Matching a required band gap among crystals that contain tin

Task: find which of 12 crystals that contain tin has a band gap of 3.5 eV, within 0.1 eV. Band gap is calculated one candidate at a time with LAK in VASP 6.6.1.

The candidates and their volumes per atom, from earlier calculations:

| candidate | volume per atom (Å³) |
|---|---|
| Sn3N4 (Fd-3m) | 13.4 |
| Si3Ge3SnC (Pmm2) | 20.3 |
| SiGe2Sn3 (Cm) | 29.8 |
| GeSn (zinc blende) | 30.6 |
| Sn2O3 (P2_1/c) | 14.4 |
| SiSn3C4 (P-43m) | 14.8 |
| HfSnS4 (Imma) | 24.0 |
| KLaTiSnO6 (F-43m) | 12.9 |
| SnPbBiSbCl2O4 (Amm2) | 20.0 |
| Si2GeSnC2 (Imm2) | 15.5 |
| BaTiSnPbO6 (Pm) | 13.7 |
| ZrHfSn2O6 (P4/mmm) | 14.4 |

Earlier results for crystals that contain tin mostly pair a larger volume per atom with a smaller band gap. The next candidate is chosen on that basis.

The search starts with SiGe2Sn3: band gap is 0.0 eV. The result is below target. Next is KLaTiSnO6, with a smaller volume per atom of 12.9 Å³, giving 3.5 eV. The result lies within the tolerance, so the search stops at this crystal.